Lattice parameter b of Si3GeO8 (Pmmm) as a function of share of Si replaced by Sn: locating a target value

For Si3GeO8 (Pmmm), the share of Si replaced by Sn is sought at which the lattice parameter b equals 6.566 Å within 0.030 Å. The search uses rigid-ion Morse as implemented in LAMMPS. The set of permitted settings is limited to 0, 33.3, 66.7 and 100 %, and any run must use one of these.

Run one is made at 100 % and gives 6.670 Å. The first run was made at one end of the range of settings, and its value came out too high. Only settings on one side of it therefore remain, so 33.3 % was run next, giving 6.347 Å. The last two points, joined by a straight line, meet the target at around 79 %. Taking the nearest available setting, 66.7 %, the result is 6.555 Å. With 6.555 Å at 66.7 %, the target of 6.566 Å is met. The search is complete after three runs.